Among 12 crystals that contain rhenium, one with a density of 7.20 g/cm³ within 0.50 g/cm³ is sought. PBE calculations in VASP 6.6.1 treat one candidate at a time.

Candidates listed with their known mean atomic mass:

| candidate | structure | mean atomic mass (u) |
|---|---|---|
| Sc3Re | P6/mmm | 80 |
| KSrRe4 | F-43m | 145 |
| ReBi2 | I4/mmm | 201 |
| Be3ReH | P4/mmm | 43 |
| Ti5Re3 | Im-3m | 100 |
| ReB | P4/mmm | 99 |
| ZnRe | WC type | 126 |
| AuRe2 | I4/mmm | 190 |
| Sr3Re | Cu3Au type | 112 |
| ReMoS4 | I422 | 68 |
| ReCl | rock salt | 111 |
| HgRe3 | Cu3Au type | 190 |

Earlier results for crystals that contain rhenium show that those with a higher mean atomic mass mostly have a higher density. This trend guides the choice of candidates, and it applies only to crystals that contain rhenium.

ReBi2 comes first and gives 12.95 g/cm³. The next candidate, KSrRe4, has a lower mean atomic mass of 145 u and gives 12.20 g/cm³. This is too high, so a crystal with a lower mean atomic mass is next: ReB, with 99 u. It gives 13.92 g/cm³. The result for ReB moved away from the target, against the rule of thumb, so the mean atomic mass is not all that counts. The search continues. The next candidate, Be3ReH, has a lower mean atomic mass of 43 u and gives 6.92 g/cm³. This crystal is the one sought, and the search ends after four runs.